We look for a crystal among 14 crystals that contain niobium with a maximum zone-centre phonon frequency without LO shift of 282.5 cm⁻¹, to within 20.0 cm⁻¹. Each run covers one candidate, with PET-MAD-S 1.6 in UPET. For each candidate, the bulk modulus from earlier calculations is listed below.

| candidate | bulk modulus (GPa) |
|---|---|
| TaNb3Si3Ge (Pm) | 166.39 |
| Ta2NbRu3 (P4/mmm) | 194.57 |
| Ti2NbGe6 (C222) | 117.05 |
| NbMo5 (P4/mmm) | 168.36 |
| Zr7Nb2 (P-6m2) | 97.22 |
| TiTaNb2C4 (P2/m) | 235.79 |
| Ti4NbN5 (R-3m) | 257.47 |
| NbZn2BAs4 (I-4) | 76.39 |
| HfNbN2 (Cm) | 231.12 |
| TiNbO4 (Pmn2_1) | 219.48 |
| Nb4CN3 (Pmm2) | 267.60 |
| NbAlRu2 (P4/mmm) | 206.91 |
| TaNbS8 (P422) | 65.57 |
| Ta2Nb2CN3 (Cmmm) | 285.47 |

For crystals that contain niobium, earlier results link a higher bulk modulus mostly to a higher maximum zone-centre phonon frequency without LO shift. The next candidate is chosen accordingly.

NbAlRu2 comes first and gives 370.4 cm⁻¹. Too high. We move to a lower bulk modulus and take TaNb3Si3Ge (166.39 GPa), which gives 426.5 cm⁻¹. With TaNb3Si3Ge, the value moved away from the target despite the guide, so bulk modulus does not account for everything. Further candidates follow. Since the value is too high, we pick Ti2NbGe6, whose bulk modulus is lower at 117.05 GPa. The result is 280.1 cm⁻¹. The target of 282.5 cm⁻¹ is met, and the search ends with this crystal.